Candidates are 14 crystals that contain cobalt. Want formation energy at -1.534 eV/atom, within 0.100 eV/atom. r2SCAN in VASP 6.6.1, one at a time. Each candidate already has a calculated mean nearest-neighbour distance. The values are below.

```
candidate           mean nearest-neighbour distance (Å)
CdCo2Ge (Heusler)                                 2.589
AlCoBi2O6 (R3)                                    1.989
V2Co3PtSi2 (Pm)                                   2.340
InCoSn2 (P-6m2)                                   2.639
Co2PtRu2Si10 (R3m)                                2.348
Na2CoF6 (Fm-3m)                                   2.028
CoNi2Mo2Si4 (P3m1)                                2.332
Al4CoCu2Pt (Cmmm)                                 2.528
Al4Co2Pt (Cm)                                     2.483
FeCo2Pb (Heusler)                                 2.632
TaNbCo2Ru2 (Imm2)                                 2.559
HfCoCu2Se4 (I-42m)                                2.433
CoPt (NiAs type)                                  2.637
Ti2CoO4 (spinel)                                  1.983
```

Among crystals that contain cobalt, earlier results link a larger mean nearest-neighbour distance to a higher formation energy in most cases. The choice follows this.

Began with FeCo2Pb, which gives 0.265 eV/atom. The value is too high. With a smaller mean nearest-neighbour distance of 2.028 Å, Na2CoF6 is next and gives -2.325 eV/atom. Too low a result points to a larger mean nearest-neighbour distance, and CoNi2Mo2Si4, at 2.332 Å, is calculated next, yielding -0.063 eV/atom. End of search. Going by the results and the rule used, the mean nearest-neighbour distance we want is between 2.028 Å and 2.332 Å. No candidate left to try is in that window. Nearest so far: Na2CoF6 (-2.325 eV/atom).